## Mean nearest-neighbour distance across crystals of space group C2/m: a screening study

The question is which of 12 crystals of space group C2/m has a mean nearest-neighbour distance of 2.1800 Å, within 0.0300 Å. The mean nearest-neighbour distance is calculated for one candidate at a time with PET-OMat-S in UPET 0.3.1. Each candidate's mean atomic mass, known beforehand, appears in the table below.

| candidate | mean atomic mass (u) |
|---|---|
| Sc3Al2InN6 | 32 |
| Zn2Ni3Pt | 84 |
| ScBN2 | 21 |
| La5Si5I3 | 94 |
| W5Mo3N8 | 82 |
| AlInCu2O4 | 42 |
| Ga2Pd3Sb2 | 100 |
| Li4MgGeO4 | 19 |
| FeAuB8 | 34 |
| AlGa3In2N6 | 46 |
| YGaInN3 | 53 |
| BaBiO3 | 79 |

Among crystals of space group C2/m, a higher mean atomic mass has mostly gone with a larger mean nearest-neighbour distance in earlier results. The choice of candidates follows this trend.

For Sc3Al2InN6, the first candidate, the mean nearest-neighbour distance comes out as 2.1265 Å. Since the result is below the target, the next candidate has a higher mean atomic mass. The choice is FeAuB8 (34 u), which gives 1.7743 Å. Contrary to expectation, the value for FeAuB8 is further from the target, showing that the mean atomic mass is not the only factor. The search continues from here. With the result too low, BaBiO3 is chosen for its higher mean atomic mass of 79 u. It yields 2.3028 Å. This is too high, so a crystal with a lower mean atomic mass is next: AlGa3In2N6, with 46 u. It gives 2.1183 Å. According to a straight line through the last two points, a mean atomic mass of about 57 u should meet the target. The closest remaining choice, YGaInN3 at 53 u, gives 2.2091 Å. Here the search stops, since this crystal meets the target within the tolerance.